For TaSe2 (single layer), the aim is a work function of 5.62 eV within 0.01 eV, reached by varying the biaxial strain in its plane. The runs use r2SCAN in GPAW 26.7.0. Calculations are available only at the settings -1.2, 0, +1.2 and +2.4 %.

Starting at 0 %, the calculation returns 5.55 eV. The result lies below the target. Since one run alone does not indicate the direction, a second run follows at −1.2 %, giving 5.51 eV.

A linear estimate from the last two results places the target near +2.1 %. The closest setting available, +2.4 %, yields 5.62 eV. This is within the tolerance, and the search ends after three runs.

The table below collects the runs described above in chronological order.

| strain (%) | work function (eV) |
|---|---|
| 0 | 5.55 |
| −1.2 | 5.51 |
| 2.4 | 5.62 |